**Finding the pressure that gives CoPd3Si2Ge2 (Pm) a chosen lattice parameter b**

This section searches for the pressure that gives CoPd3Si2Ge2 (Pm) a lattice parameter b of 3.35 Å, within 0.01 Å, using PBEsol in GPAW 26.7.0. Runs are limited to 0, 3, 6 and 9 GPa, and no other setting can be chosen.

At 0 GPa, the first calculation gives 3.37 Å.

The current value is too high. Since pressure usually shortens the lattice parameters, the next setting has to lie on the side that corrects this, which is 3 GPa. It gives 3.34 Å.

That is close enough to 3.35 Å to fall within the tolerance, and the search stops after two runs.

Exactly 3.35 Å would correspond to about 2.00 GPa, interpolated between the runs.